Here the target is an in-plane stress of 2.2 GPa for MgZnO2 (P3m1), within 0.3 GPa, and the quantity we vary is the biaxial strain in the (11-20) plane. Calculations are done with PET-MAD-S 1.6 in UPET. Keep in mind that calculations are available only at -1.5, -0.75, +0.75 and +1.5 %, so the answer has to be one of these settings.

At +0.75 %, the first calculation yields 1.4 GPa. So far the result is too low. Recall that more stretching needs more tensile stress. Following that, we try +1.5 % next and obtain 2.8 GPa. No setting meets the tolerance. The target of 2.2 GPa lies between the results for +0.75 % and +1.5 %, which are neighbouring settings, but neither result is close enough. The closer of the two is +1.5 %, with 2.8 GPa. A straight line between the two results reaches 2.2 GPa at about +1.18 %.